Adjusting pressure to reach a given volume per atom in BiSeCl (Pnma)

Goal: a volume per atom of 25.5 Å³ for BiSeCl (Pnma), within 0.3 Å³, set by pressure. All runs are SevenNet-0 calculations in SevenNet. The answer must come from runs at 0, 1.5, 4.5 and 6 GPa, since these are the only settings that can be computed.

At 0 GPa, the result is 36.0 Å³. The value is too high. Since pressure lowers the volume per atom, the next run uses 4.5 GPa, which gives 26.1 Å³. The last step went the right way but not far enough. The next run, at 6 GPa, gives 25.4 Å³. With this result inside the tolerance, the search ends. It took three runs.